PET-OMat-S calculations in UPET 0.3.1, done one candidate at a time, are used to find which of 16 crystals of space group P3m1 that contain nitrogen has a shear modulus within 5 GPa of 134 GPa. The following table collects the formation energy of the candidates, as obtained in earlier calculations.

| candidate | formation energy (eV/atom) |
|---|---|
| AlWN2 | -0.696 |
| Ga8P3N5 | -0.262 |
| AlFeAsN | 0.031 |
| Al4GaBN6 | -1.093 |
| TiVCrN3 | -1.083 |
| ZrHfCrN3 | -1.354 |
| B3P2N | -0.274 |
| AlWCN | -0.255 |
| Co2NCl | -0.015 |
| CdGeBiN | 0.352 |
| B3AsPN | -0.033 |
| Fe2NCl | -0.183 |
| ScIn4SbAs5N | -0.088 |
| AlInB2N4 | -0.385 |
| TaNbN | -0.821 |
| Nb4CN3 | -0.805 |

Earlier results for crystals of space group P3m1 that contain nitrogen show that those with a higher formation energy mostly have a lower shear modulus, and we use this to guide the choice.

The first candidate is Al4GaBN6, and its shear modulus comes out as 72 GPa. Because the last result is too low, the next choice is ZrHfCrN3, a crystal with a lower formation energy (-1.354 eV/atom). It gives 136 GPa. This crystal therefore meets the target of 134 GPa, and the search is complete.